## Thickness of a film with (10-10) faces needed for the target minimum direct gap of AlN (wurtzite)

We look for the thickness of a film with (10-10) faces at which AlN (wurtzite) has a minimum direct gap of 3.27 eV, within 0.01 eV. All runs use r2SCAN in VASP. At present, runs can be done only at 8.1, 10.8, 13.5 and 16.2 Å.

Starting at 16.2 Å gives 3.39 eV. Result of the first run: too high, at the end of the range of settings. The search therefore continues on the one remaining side, with 10.8 Å, which gives 3.27 eV. That lies within tolerance of the target of 3.27 eV. The search ends after two runs.